This search looks for the strain along [0001] under uniaxial stress at which the uniaxial stress of Cr3Mo3Si2 (R32) hits 7.8 GPa to within 0.9 GPa, using PBEsol as implemented in GPAW. Only -3, -1.5, +1.5 and +3 % are available as settings for a run.

At -1.5 % the result is -5.3 GPa.
The current result is too low. It helps to recall that more stretching needs more tensile stress. Following that, we moved to +1.5 %, with a result of 5.0 GPa.
From the last two runs, a straight line predicts the target at roughly +2.3 %. The nearest setting on offer is +3 %. It yields 9.6 GPa.
Between the neighbouring settings +1.5 % and +3 % the result passes through 7.8 GPa, but neither run lands within the tolerance. The nearest is +3 % with 9.6 GPa. A straight line between the two results puts the crossing at about +2.4 %. No setting is found.